This search targets a Debye temperature of 251.94 K (within 9.00 K) among 10 crystals of space group P-6m2 that contain tin. I calculate candidates one by one with PBEsol in the unnamed code. For each candidate, earlier calculations provide the mean nearest-neighbour distance, which I list below.

```
candidate   mean nearest-neighbour distance (Å)
Ni2SnBi                                   2.561
AgSn3                                     3.042
InNi6Sn                                   2.522
RbSn2AsBr2                                3.112
Ni3Cu3Sn2                                 2.560
Ti4InSnC2                                 2.326
InCu2Sn                                   2.584
Cu3Ag3Sn2                                 2.769
InCu6Sn                                   2.594
Cu3Pd3Sn2                                 2.684
```

Since earlier results for crystals of space group P-6m2 that contain tin mostly pair a larger mean nearest-neighbour distance with a lower Debye temperature, I use the mean nearest-neighbour distance to pick which candidate to try.

A first calculation for Ni2SnBi yields 283.03 K. Too high. A crystal with a larger mean nearest-neighbour distance comes next, namely InCu6Sn at 2.594 Å, which gives 306.05 K. Contrary to the rule of thumb, InCu6Sn lies further from the target, which shows that the mean nearest-neighbour distance alone does not decide the outcome. With the result above the target, I move to Cu3Pd3Sn2, whose mean nearest-neighbour distance of 2.684 Å is larger. The calculation gives 289.93 K. Since the value is too high, the next candidate should have a larger mean nearest-neighbour distance. I take Cu3Ag3Sn2 (2.769 Å), which yields 251.81 K. This crystal is the one sought, as its value is close enough to 251.94 K to meet the tolerance.